This part concerns Si3Sn (Fmm2). Using PBEsol calculations in the unnamed code, I search for the share of Si replaced by Ge at which its bulk modulus is 70 GPa, give or take 1 GPa. For this question I am limited to the settings 0, 33.3, 66.7 and 100 %, and I cannot place runs between them.

I started at 33.3 %, which gives 64 GPa.

The value is below the target, and with a single point I cannot tell which way to move. I tried 66.7 % next and got 58 GPa.

Since the result moved away from the target, I reversed direction to 0 %. There the value is 69 GPa.

That is close enough to the target of 70 GPa, and the search ends here.